I searched for the biaxial strain in the (10-10) plane at which the mean nearest-neighbour distance of Ti3Co3SiGe2 (P-6) comes to 2.4224 Å, with a tolerance of 0.0008 Å, running MACE-MPA-0 in MACE. For this I'm restricted to runs at -1.5, -0.75, 0, +0.75 and +1.5 %.

I started at +1.5 % and got 2.4272 Å. At this point the value is too high. Since stretching a crystal usually moves its atoms apart, I moved to +0.75 %, which gave 2.4246 Å. Fitting a straight line to the last two points puts the target near +0.12 %, so I ran the closest available setting, 0 %, and got 2.4224 Å. Since this is within the tolerance, I ended the search here.